Search over biaxial strain in the (100) plane for a target strain normal to the plane in CeCu2SiGe (I4mm)

This section describes a search for the biaxial strain in the (100) plane that brings the strain normal to the plane of CeCu2SiGe (I4mm) to 1.0 %, within a tolerance of 0.1 %. All runs used PBEsol in the unnamed code. Runs could be performed only at -1.6, -0.8, +0.8 and +1.6 %.

The first run, at +0.8 %, gives -0.5 %.

Our value is too low. We know that a crystal that is stretched in a plane usually gets thinner across it, so the next setting to try is -1.6 %, and it yields 1.1 %.

This value is close enough to the target of 1.0 %, and no further runs are needed.

Interpolation between the runs suggests that the value equals 1.0 % at about -1.450 %.